## Mg2SiSnO6 (R3): the biaxial strain in the (0001) plane required for a prescribed density

Calculations at the PBEsol+D3(BJ) level in the unnamed code were used to locate the biaxial strain in the (0001) plane at which Mg2SiSnO6 (R3) attains a density of 4.925 g/cm³, to within 0.020 g/cm³. Runs can be carried out only at -1.5, 0, +1.5 and +3 %, with no intermediate settings.

Starting at +3 %, we obtain 4.734 g/cm³.

So far the value is too low. It is known that stretching a crystal usually lowers its density, and the search therefore continues with 0 %, for which we obtain 4.933 g/cm³. After two runs, the setting 0 % yields 4.933 g/cm³, which satisfies the target of 4.925 g/cm³.